The question was at which strain along [010] under uniaxial stress the minimum direct gap of Mg2PN3 (Cmc2_1) reaches 6.502 eV, within 0.005 eV. I answered it with RS-DDH calculations in VASP 6.6.1. Before these calculations, I relaxed the structures with HSE06. Keep in mind that the calculations can only be done at -2.4, -1.2, 0, +1.2 and +2.4 %.

At 0 %, the first result was 6.492 eV.

It came out too low. To find out which way to go, I ran +1.2 % as well and got 6.438 eV.

The step moved away from the target, so the next run was at -1.2 %, on the other side, giving 6.505 eV.

This lands close enough to the target of 6.502 eV, and the search ended after three runs.

For exactly 6.502 eV, interpolating between the runs suggests roughly -0.92 %.